The question is which pressure brings the lattice parameter b of SnGeSiC (Pmm2) to 3.897 Å, within 0.005 Å. Runs with PBEsol in VASP are used to find it. Runs could be carried out at 0, 4, 8, 12 and 16 GPa and at no other setting.

The first run, at 0 GPa, gives 3.962 Å. The value obtained so far was too high. It is known that pressure usually shortens the lattice parameters. The next run therefore used 8 GPa, on the side this points to. It gave 3.895 Å. With this result, the target of 3.897 Å is met within the tolerance. The search is complete. An interpolation between the runs places the exact value of 3.897 Å at about 7.76 GPa.